The search covers 9 crystals of space group P3m1 that contain phosphorus, with a target minimum direct gap of 1.00 eV and a tolerance of 0.07 eV. Calculations are made with revTPSS in VASP 6.6.1, one candidate at a time. For each candidate, the volume per atom from previous calculations is shown in the table below.

\begin{tabular}{lr}
\hline
candidate & volume per atom (Å³) \\
\hline
In2AsP & 27.201 \\
B2PN & 8.772 \\
AlInP2 & 23.073 \\
Al2SbP & 24.725 \\
Al3AsP2 & 21.354 \\
GaIn2P3 & 24.010 \\
GaInP2 & 23.015 \\
Al2AsP & 21.747 \\
In3AsP2 & 26.756 \\
\hline
\end{tabular}

Earlier results for crystals of space group P3m1 that contain phosphorus show that those with a larger volume per atom mostly have a smaller minimum direct gap. This is used to guide the choice of candidates.

1. A minimum direct gap of 0.71 eV is obtained for GaInP2, the first candidate.
2. Since the value is too low, Al3AsP2 is calculated next for its smaller volume per atom of 21.354 Å³. The result is 2.52 eV.
3. Too high. A larger volume per atom is chosen next, that of Al2AsP (21.747 Å³), which yields 2.15 eV.

For the target of 1.00 eV, the search was concluded without a result. It is inferred from the computed values and the search rule that a volume per atom between 21.747 Å³ and 23.015 Å³ would be needed. No untried candidate is found in that window. The closest computed value, 0.71 eV, belongs to GaInP2.